At which isotropic strain does the volume per atom of CsPbCl3 (cubic perovskite) come to 34.15 Å³, within 0.20 Å³? Calculations with PBEsol in the unnamed code answer this. Keep in mind that calculations are possible at -1.23, 0, +1.32 and +1.77 % only.

We start at 0 % and obtain 35.48 Å³.

So far the result is too high, and it is known that a stretched lattice has more volume per atom. The search therefore continues with −1.23 % and obtains 34.18 Å³.

Since this is within the tolerance, no further runs are needed. In total the search took two runs.